Search over biaxial strain in the (001) plane for the minimum direct gap of HfO2 (P4_2/nmc)

The aim is the biaxial strain in the (001) plane at which HfO2 (P4_2/nmc) has a minimum direct gap of 6.07 eV, within 0.02 eV. Runs with G0W0@PBE in VASP 6.6.1 are used to find it. Structures used here come from an earlier relaxation with PBE. The available settings are limited to -2, -1, 0, +1 and +2 %.

Starting at -1 % gives a value of 6.23 eV. This is too high, and one run does not show which way to go. A second run at +1 % gives 6.07 eV. This lies within the tolerance of the target, so the search ends.